**Screening crystals that contain hafnium for a given formation energy**

I went looking among 12 crystals that contain hafnium for one with a formation energy of -1.33 eV/atom (tolerance 0.10 eV/atom), running VASP with PBEsol on one candidate after another.

From earlier calculations, the mean nearest-neighbour distance of each candidate is already known:

| candidate | structure | mean nearest-neighbour distance (Å) |
|---|---|---|
| Sr2HfTaO6 | P4/mmm | 2.19 |
| HfGaAu2 | Heusler | 2.83 |
| HfSnPb3O7 | I4mm | 2.15 |
| Zr3Hf2SiCN3 | Imm2 | 2.28 |
| HfCoNiSi2 | P4_2/mmc | 2.36 |
| Hf3Ti2TaN6 | C2/m | 2.18 |
| Zr2HfGeO8 | Pmm2 | 2.01 |
| CaHfZnIr | F-43m | 2.88 |
| HfAl2WN4 | P3m1 | 2.08 |
| SrHfNb2O8 | Cm | 1.96 |
| HfTi3O8 | Amm2 | 1.88 |
| HfMoSi | Fmmm | 2.60 |

For crystals that contain hafnium, previous results suggest that a larger mean nearest-neighbour distance tends to mean a higher formation energy, and I picked candidates accordingly.

For HfGaAu2, my first calculation, I got -0.44 eV/atom.

Too high. Next I took HfMoSi, whose mean nearest-neighbour distance is smaller (2.60 Å), and got -0.55 eV/atom.

The result exceeded the target, and a candidate with a smaller mean nearest-neighbour distance was chosen, HfCoNiSi2 at 2.36 Å. This gave -0.82 eV/atom.

A linear estimate from the two latest results gives a mean nearest-neighbour distance near 1.91 Å. I picked HfTi3O8, whose mean nearest-neighbour distance of 1.88 Å is closest, and found -3.19 eV/atom.

A straight line through the last two results puts the target at a mean nearest-neighbour distance of about 2.26 Å. Of the crystals left, Zr3Hf2SiCN3 comes nearest (2.28 Å), and it gave -1.32 eV/atom.

So this is the crystal I was looking for, and I stopped after five runs.